At what strain along [0001] under uniaxial stress does Ge3Sn (P3m1) reach a mean nearest-neighbour distance of 2.5354 Å, within 0.0020 Å? To find out, I run calculations with PBEsol in GPAW. The calculations can be set up at -2.4, -1.2, 0, +1.2 and +2.4 %, and at no other settings.

The first run, at 0 %, gives 2.5238 Å.

The value so far is too low. Since stretching a crystal usually moves its atoms apart, the next run moves to +1.2 %, which gives 2.5340 Å. This meets the target of 2.5354 Å within the tolerance, which ends the search.